The task is to find, among 11 crystals that contain zinc, a crystal with a maximum zone-centre phonon frequency without LO shift of 245.21 cm⁻¹, give or take 20.00 cm⁻¹. We compute the candidates one by one with PBE+D4 in CP2K. We already have the volume per atom of every candidate from earlier calculations. The table shows them.

<table>
<tr><th>candidate</th><th>structure</th><th>volume per atom (Å³)</th></tr>
<tr><td>ZnHgS2</td><td>P-4m2</td><td>22.62</td></tr>
<tr><td>ZnCdO2</td><td>R3m</td><td>14.31</td></tr>
<tr><td>Zn3CdO4</td><td>Amm2</td><td>13.82</td></tr>
<tr><td>ZnO</td><td>P4_2/mnm</td><td>12.72</td></tr>
<tr><td>ZnSiN2</td><td>R3m</td><td>10.56</td></tr>
<tr><td>Zn3HgSe2S2</td><td>P3m1</td><td>22.80</td></tr>
<tr><td>HgZnTe2</td><td>P-4m2</td><td>31.93</td></tr>
<tr><td>ZnCdSeS</td><td>P3m1</td><td>24.18</td></tr>
<tr><td>HgZnTe2</td><td>R3m</td><td>32.00</td></tr>
<tr><td>Zn3CdSe4</td><td>Amm2</td><td>25.66</td></tr>
<tr><td>ZnIn2Se4</td><td>I-4</td><td>26.86</td></tr>
</table>

In crystals that contain zinc, a lower maximum zone-centre phonon frequency without LO shift mostly goes with a larger volume per atom, according to earlier results. This guides the search. We calculate ZnO first and get 562.83 cm⁻¹. Above target. ZnHgS2 has a larger volume per atom, 22.62 Å³, and gives 298.58 cm⁻¹. The linear estimate is a volume per atom of about 24.62 Å³. The closest remaining candidate is ZnCdSeS, at 24.18 Å³, which gives 293.77 cm⁻¹. The value is above the target. We move to a larger volume per atom and try Zn3CdSe4 (25.66 Å³), which gives 238.63 cm⁻¹. This is the crystal we wanted. We stop here.